This entry determines, by PET-OMat-S calculations in UPET 0.3.1, the biaxial strain in the (10-10) plane at which Si3Ge3N8 (R3) attains a volume per atom of 10.53 Å³ within 0.02 Å³. For this question I am restricted to runs at -1, 0, +1 and +2 %.

Beginning with +2 %, I get 10.97 Å³. With the value too high at this point, I use the fact that stretching a crystal usually gives it more volume. Accordingly I run 0 % next, which gives 10.68 Å³. The linear estimate through the last two points is -1.0 %. Taking the nearest available setting, -1 %, I obtain 10.54 Å³. This result lies close enough to 10.53 Å³, and the search ends after three runs.